We look for the biaxial strain in the (100) plane that gives Sr2ZrSnO6 (I4/m) a mean nearest-neighbour distance of 2.147 Å, within 0.002 Å. Each run is a PBEsol calculation in VASP. Only the settings -2.4, -1.6, -0.8 and 0 % can be used for the runs.

At 0 %, the first run gives 2.169 Å. So far the result is too high. We use a known fact here: stretching a crystal usually moves its atoms apart. This points to -0.8 %, which gives 2.159 Å.

A linear estimate from the last two runs gives about -1.76 %. The nearest setting available is -1.6 %. There we get 2.148 Å. This lies within the tolerance. The search took three runs.